Finding the strain along [0001] under uniaxial stress at which Al4InP5 (R3m) reaches a wanted volume per atom

For Al4InP5 (R3m), we ask which strain along [0001] under uniaxial stress gives a volume per atom of 21.55 Å³, with a tolerance of 0.02 Å³, and answer it with PBEsol runs in SIESTA 5.4.2. Runs can be performed at -3, -2, -1 and 0 %, but not at any intermediate setting.

A first run at 0 % gives 21.68 Å³. The value we have is too high, and stretching a crystal usually gives it more volume. This places the next run at -2 %, which returns 21.44 Å³. A linear estimate from the last two results points to about -1.1 %, so we run at -1 % and obtain 21.56 Å³. This matches the target of 21.55 Å³ within the tolerance, so the search ends.

Below is a summary of every run so far, listed in the order they were done.

\begin{tabular}{lr}
\hline
strain (\%) & volume per atom (Å³) \\
\hline
0 & 21.68 \\
-2 & 21.44 \\
-1 & 21.56 \\
\hline
\end{tabular}